This search looks for the biaxial strain in its plane that brings the electron affinity of BiSbTe3 (single layer) to 4.31 eV within 0.03 eV. All runs use HSE06@PBE in GPAW. Before these calculations, all structures were relaxed with LDA. The available settings were limited to 0, +0.8, +1.6 and +3.2 %.

With the setting at 0 %, the first result is 4.01 eV. Starting at the edge of the range produced a result that was too low. The search therefore continues on the one remaining side with +0.8 %, for which the calculation gives 4.16 eV. According to a straight line through the two latest runs, the target should be met near +1.60 %. The nearest setting, +1.6 %, gives 4.29 eV. With this value inside the tolerance, the search stops after three runs.